For TiO2 (rutile), the in-plane stress should reach -3.84 GPa, give or take 0.50 GPa. The setting varied is the biaxial strain in the (100) plane, and each run uses PBE in VASP. Runs are available only at the following settings: -1.5, -0.75, +0.75 and +1.5 %.

At +1.5 %, the starting point, the result is 4.78 GPa.

Going to -0.75 % is the natural next step, because the value is too high and more stretching needs more tensile stress. The run at -0.75 % gives -2.36 GPa.

A linear estimate based on the last two runs suggests -1.22 %. Since -1.5 % is the nearest setting available, that is where the next run goes. It gives -4.73 GPa.

Between -1.5 % and -0.75 % there is no available setting, and neither of them comes within the tolerance of the target. The target, -3.84 GPa, still lies between their two results. The closer of the pair is -1.5 %, at -4.73 GPa, and a straight-line estimate places the target at about -1.22 %.